Problem: which of 13 films that contain fluorine has an electron affinity of 1.403 eV, within 0.100 eV? The electron affinity is calculated with PBE in VASP, one candidate at a time. Earlier calculations give the following values of band gap for the candidates.

```
candidate        crystal structure                   film  band gap (eV)
CsBiF6(11-20)                  R-3                  4.1 Å            3.2
NaMnF4(001)                 P2_1/c                  5.6 Å            2.2
Mg3Br4F2(100)               I4/mmm                  3.9 Å            2.4
CaCdF4(100)                   Pmmn                  3.9 Å            4.1
Na2LiF3(10-10)               P-3m1                  8.2 Å            5.1
Ca2ClF3(11-20)                 R3m                  3.9 Å            5.3
Cs2IF(11-20)                  R-3m                  7.2 Å            3.2
NaInF4(11-20)                 R-3m                  5.8 Å            4.4
Cs2PtBr4F2(110)                  –  8 Å, F at the surface            1.7
CaZnF4(001)                 I4_1/a                 11.2 Å            4.9
BaSrF4(100)                 Pmn2_1                  6.0 Å            5.9
Na3HF2(001)                   C2/m                 12.7 Å            3.9
Mg2HF3(100)                      –  9 Å, H at the surface            4.4
```

For films that contain fluorine, earlier results suggest that a larger band gap mostly comes with a smaller electron affinity. The candidates are picked with this in mind.

Candidate one, CaCdF4(100), has an electron affinity of 3.395 eV.

The result lies above the target, so BaSrF4(100), whose band gap is larger at 5.9 eV, is tried. It gives 1.344 eV.

Since this result meets the target within the tolerance, this crystal is the answer.